A crystal with a set density among crystals that contain oxygen

Which of 8 crystals that contain oxygen has a density of 8.880 g/cm³, within 0.200 g/cm³? The density is calculated for one candidate at a time, with PBEsol in VASP 6.6.1. Each candidate's mean atomic mass is known in advance:

\begin{tabular}{lrr}
\hline
candidate & structure & mean atomic mass (u) \\
\hline
BaSr4Ta2Nb2O15 & P3m1 & 53.15 \\
La2WO6 & I-42m & 61.96 \\
Hf4Cu3SnO12 & Im-3 & 60.76 \\
LiCuO4 & Amm2 & 22.41 \\
CaZrTiPbO6 & P4mm & 48.24 \\
ZrSi3O8 & Fmm2 & 25.29 \\
AuAsO2 & R-3m & 75.97 \\
ScAl3O6 & R3 & 22.19 \\
\hline
\end{tabular}

For crystals that contain oxygen, earlier results link mean atomic mass and density. A higher mean atomic mass mostly means a higher density. The next candidate is chosen on that basis.

First: ScAl3O6. Result: 3.986 g/cm³. Too low. So the next pick has a higher mean atomic mass. Hf4Cu3SnO12, with 60.76 u, gives 8.764 g/cm³. This is the crystal the search was for. The search ends.